We search for the biaxial strain in the (001) plane that brings the in-plane stress of Ga5In2N7 (I-4m2) to 3.28 GPa. The tolerance is 0.30 GPa. All runs use PBEsol in VASP 6.6.1. Runs are possible only at -1.6, -0.8, +0.8 and +1.6 %.

At +0.8 %, the first run yields 1.67 GPa. The value so far is too low. We know that more stretching needs more tensile stress. This points to +1.6 % as the next setting. It gives 3.27 GPa. This falls within the tolerance of the target value, 3.28 GPa. The search ends after two runs.